### Search over biaxial strain in the (001) plane for a target mean nearest-neighbour distance in SiGe3 (P-4m2)

We asked at which biaxial strain in the (001) plane the mean nearest-neighbour distance of SiGe3 (P-4m2) reaches 2.45 Å, to within 0.01 Å, and answered this with Tersoff calculations in LAMMPS. Runs could be performed only at -3, -1.5, 0, +1.5 and +3 %.

Starting at 0 %, we obtain 2.42 Å.

At this point the value is too low. It is known that stretching a crystal usually moves its atoms apart. Following this, we chose +3 %, which gives 2.45 Å.

The run at +3 % gives 2.45 Å, which is close enough to 2.45 Å. This took two runs in all.